For LiCu2Si (Heusler), the pressure is changed until the bulk modulus comes to 165 GPa, within 4 GPa. Method: PBEsol. Program: VASP 6.6.1. Runs are available only at 0, 5, 10, 15 and 20 GPa.

Run 1 at 0 GPa gives 118 GPa.

First run: extreme setting, value too low. Remaining settings lie on one side. Run at 5 GPa gives 141 GPa.

By a straight line through the last two results, the target lies near 10.2 GPa. So the next run is at 10 GPa. It gives 163 GPa.

This is within the tolerance. The search ends.